Dependence of the Fermi velocity of ZrMoSiGe (Pmmm) on pressure

The pressure at which the Fermi velocity of ZrMoSiGe (Pmmm) reaches 5.44 ×10⁵ m/s, within 0.02 ×10⁵ m/s, is determined from PBE calculations performed with GPAW 26.7.0. The crystal structures were not relaxed in these calculations but taken from a prior relaxation with r2SCAN. The accessible settings were limited to 0, 3, 6 and 12 GPa, and no intermediate values were considered.

At 0 GPa, a value of 5.28 ×10⁵ m/s is obtained. The value from the first run at an extreme setting was found to be too low, which left settings on one side only. 3 GPa was taken next and gave 5.38 ×10⁵ m/s.

A straight line through the last two runs reaches the target at about 4.8 GPa. The nearest available setting, 6 GPa, gives 5.45 ×10⁵ m/s. The target of 5.44 ×10⁵ m/s is thus met within the tolerance, and no further runs were required.